**Matching a target maximum gap near the Fermi level within a set of point defects in crystals that contain silicon**

The task is to find, among 15 point defects in crystals that contain silicon, a crystal with a maximum gap near the Fermi level of 2.12 eV, within 0.20 eV. Each candidate is calculated in turn with r2SCAN+D3(BJ)-ATM in the unnamed code.

Here is the change in volume per atom of each candidate, as found in earlier calculations.

```
candidate,crystal structure,defect,change in volume (%)
In2Si2O7,Fd-3m,"Ge-doped, cell of 44 atoms",1.25
Si3GeO8,Cmmm,"N-doped, cell of 48 atoms",0.45
MgSiP2,I-42d,"Ag-doped, cell of 40 atoms",-0.52
ZnAg2SiO4,Pc,"Ga-doped, cell of 32 atoms",0.62
CdSiP2,I-42d,25% Zn,-2.71
ZnSiO3,R-3,12.5% Sn,3.56
ZrSiO4,I4_1/a,"S-doped, cell of 24 atoms",5.04
Si3N4,P31c,"Au-doped, cell of 28 atoms",3.25
Sr3SiO,Imma,"Ge-doped, cell of 40 atoms",0.06
SiC,R3m,3.57% Sb,1.60
Bi2SiO5,Cmc2_1,"Sb-doped, cell of 32 atoms",5.50
CdSiAs2,I-42d,"Ga-doped, cell of 40 atoms",-0.19
SrSiO3,cubic perovskite,"Ag-doped, cell of 40 atoms",-0.55
SiO2,P4_2/mnm,"Al-doped, cell of 24 atoms",1.77
Ag2HgSiS4,I-42m,"Ga-doped, cell of 32 atoms",-0.66
```

Earlier results for point defects in crystals that contain silicon show that those with a larger change in volume per atom mostly have a larger maximum gap near the Fermi level. We use this to guide the choice.

Our first calculation is for Al-doped SiO2, and it gives a maximum gap near the Fermi level of 6.62 eV. That is too high, so the next candidate should have a smaller change in volume per atom: CdSiP2 with 25% Zn, with -2.71 %. It gives 1.57 eV. With the result below the target, the next choice is Ga-doped Ag2HgSiS4, which has a larger change in volume per atom of -0.66 %. Its result is 0.36 eV. With Ga-doped Ag2HgSiS4, the result went the wrong way, so the change in volume per atom clearly is not the whole story. We keep searching. Since the result is below the target, we pick a crystal with a larger change in volume per atom, namely SiC with 3.57% Sb (1.60 %). It gives 2.02 eV. That matches the target of 2.12 eV, so this is the crystal we were looking for, found after four runs.